Using PBE+D3(BJ) in Quantum ESPRESSO 7.5, we searched for the pressure at which the lattice parameter c of ZnGeN2 (P-6m2) equalled 5.2070 Å within 0.0200 Å. Calculations were limited to the settings 0, 4, 8 and 12 GPa.

A first run was made at 0 GPa. It gave 5.6386 Å.

Given a value that was too high, and given that pressure usually shortens the lattice parameters, the search moved to 4 GPa. The calculation returned 5.4444 Å.

According to a straight line through the two latest points, the target lay near 8.9 GPa. A run at 8 GPa, as close to this as possible, gave 5.2980 Å.

From the last two runs, a linear estimate put the target at about 10.5 GPa. The nearest setting we could use was 12 GPa. It gave 5.1932 Å.

With the result inside the tolerance around the target of 5.2070 Å, the search finished after four runs.